At what pressure is the density of HfN (rock salt) equal to 13.68 g/cm³, within 0.03 g/cm³? We answer with PBE runs in SIESTA. The available settings are limited to 0, 3, 6 and 12 GPa.

The first run, at 0 GPa, gives 13.54 g/cm³. Because pressure raises the density, a result that is too low calls for 6 GPa next. It gives 13.83 g/cm³. Drawing a straight line through the last two points puts the target near 2.9 GPa. We run the nearest setting, 3 GPa, and get 13.69 g/cm³. This is within the tolerance, and the search stops here, after three runs.